Searching among crystals that contain zirconium for a given longitudinal speed of sound

Which of 9 crystals that contain zirconium has a longitudinal speed of sound of 7.669 km/s, to within 0.070 km/s? To answer this, the longitudinal speed of sound is calculated for one candidate at a time, with rigid-ion Morse in LAMMPS.

Earlier calculations give the volume per atom for every candidate, as set out in the following table.

```
candidate           volume per atom (Å³)
ZrSi2GeO8 (C2/m)                    9.64
ZrTiCoNiO6 (R3)                    11.15
Zr2TiSiO8 (I-4)                    10.47
BaSrZr2O6 (Fm-3m)                  14.59
Ca2ZrTiO6 (C2/m)                   12.23
ZrGeO4 (P-42_1m)                   11.05
ZrZnO3 (R3c)                       11.54
Zr2TiSnO8 (Pmma)                   12.06
BaSrZrGeO6 (F-43m)                 12.95
```

Since earlier results for crystals that contain zirconium show the longitudinal speed of sound mostly to be lower when the volume per atom is larger, the candidates are chosen with this in mind. First, Zr2TiSiO8 is calculated, giving 8.700 km/s. Since the value exceeds the target, the next candidate should have a larger volume per atom. This is Ca2ZrTiO6, at 12.23 Å³, which yields 8.451 km/s. That is too high, so the next candidate is a crystal with a larger volume per atom: BaSrZrGeO6, whose volume per atom is 12.95 Å³. It gives 7.104 km/s. The search ends here without a match. Judging by the results so far and the rule that guided the search, the crystal sought should have a volume per atom between 12.23 Å³ and 12.95 Å³, yet none of the candidates still untried falls in that range. The closest result was that of BaSrZrGeO6, at 7.104 km/s.